We sought, among 11 films that contain arsenic, one with a surface energy of 0.984 J/m², within 0.030 J/m². The surface energy was calculated for one candidate at a time, using PBEsol in VASP.

The mean nearest-neighbour distance of each candidate, known from earlier calculations, is listed in the following table.

<table>
<tr><th>candidate</th><th>crystal structure</th><th>film</th><th>mean nearest-neighbour distance (Å)</th></tr>
<tr><td>Al2AsP(11-20)</td><td>R3m</td><td>9.9 Å</td><td>2.3691</td></tr>
<tr><td>BAsO4(100)</td><td>I-4</td><td>4.5 Å</td><td>1.4886</td></tr>
<tr><td>GaAlAs2(110)</td><td>Pmn2_1</td><td>3.6 Å</td><td>2.4324</td></tr>
<tr><td>AlGaInAs3(100)</td><td>Imm2</td><td>4.1 Å</td><td>2.4390</td></tr>
<tr><td>CdAs(001)</td><td>Pbca</td><td>8.0 Å</td><td>2.5412</td></tr>
<tr><td>Fe2As(001)</td><td>P4/nmm</td><td>5.8 Å</td><td>2.4536</td></tr>
<tr><td>LaCo2As2(101)</td><td>I4/mmm</td><td>3.7 Å</td><td>2.3660</td></tr>
<tr><td>GaInAsP(11-20)</td><td>R3m</td><td>4.1 Å</td><td>2.3847</td></tr>
<tr><td>Ga2In2As3P(010)</td><td>Cm</td><td>4.1 Å</td><td>2.4127</td></tr>
<tr><td>AlInSbAs(11-20)</td><td>P3m1</td><td>13.0 Å</td><td>2.5456</td></tr>
<tr><td>Ga2In3Sb2As3(11-20)</td><td>R3m</td><td>4.3 Å</td><td>2.5446</td></tr>
</table>

Earlier results for films that contain arsenic show that those with a larger mean nearest-neighbour distance mostly have a lower surface energy, and this trend guided the choice of candidates. For LaCo2As2(101), the first candidate, the calculated surface energy is 1.230 J/m². Being too high, the value calls for a larger mean nearest-neighbour distance. For AlInSbAs(11-20), with 2.5456 Å, the result is 0.514 J/m². Following the linear estimate of about 2.4277 Å for the mean nearest-neighbour distance, the next candidate was GaAlAs2(110) (2.4324 Å), which yields 0.960 J/m². Accordingly, this is the crystal being sought, found after three runs.